# The biaxial strain in the (001) plane that gives TiVCo2Si2 (P2_1/m) a chosen density

The search varies the biaxial strain in the (001) plane until the density of TiVCo2Si2 (P2_1/m) matches 6.35 g/cm³ within 0.01 g/cm³, using LDA in VASP 6.6.1. Only the settings -2, -1, 0, +1 and +2 % are available for this search.

At -1 %, the first calculation gives 6.43 g/cm³.

The value so far is too high. Since stretching a crystal usually lowers its density, the search moves to 0 %, which gives 6.35 g/cm³. With this result inside the tolerance, the search concludes after two runs.